# Which share of In replaced by Sc brings InAlN2 (P3m1) to the target band gap?

The aim is to find the share of In replaced by Sc at which InAlN2 (P3m1) reaches a band gap of 1.133 eV, to within 0.100 eV. We use BLYP calculations, run in Quantum ESPRESSO. The geometries come from an earlier relaxation with PBEsol. Calculations are only available at the following settings: 0, 33.3, 66.7 and 100 %.

The starting point is 100 %, with a result of 3.356 eV. A first run at the outermost setting gave a value that was too high. The only way to go from there is toward the other end, so we tried 33.3 % next and got 2.307 eV.

The last step helped but did not go far enough, so we move on to 0 %. The result there is 1.074 eV. With that, the result is within the tolerance and the search is done. For reference, interpolation between the runs gives about 1.6 % for exactly 1.133 eV.